We want the biaxial strain in the plane normal to [001] at which ZnF2 (rutile) has a volume per atom of 11.38 Å³, within 0.02 Å³. To find it, runs are made with PBEsol in the unnamed plane-wave code. Runs are possible at -3, -2.4, -1.8, -1.2, -0.6 and 0 % and at no other settings.

The first run, at 0 %, gives 11.60 Å³.

So far the result is too high. Given that stretching a crystal usually gives it more volume, the setting on the side indicated is −1.8 %, and it yields 11.39 Å³.

Since this is close enough to 11.38 Å³, the search ends at this point.